Using r2SCAN in the unnamed plane-wave code, we look for the strain along [110] under uniaxial stress at which FeNi3 (Cu3Au type) has a density of 9.002 g/cm³, give or take 0.007 g/cm³. In this workflow the setting can take the values -3, -2, -1 and 0 % and nothing in between.

The first run, at 0 %, gives 8.876 g/cm³.

The next run uses -2 %. It was chosen because the value so far is too low and because stretching a crystal usually lowers its density. The result is 8.961 g/cm³.

A linear estimate based on the last two runs points to about -3.0 %. At -3 %, the closest setting available, we obtain 9.006 g/cm³.

This meets the target within the tolerance, and the search is complete after three runs.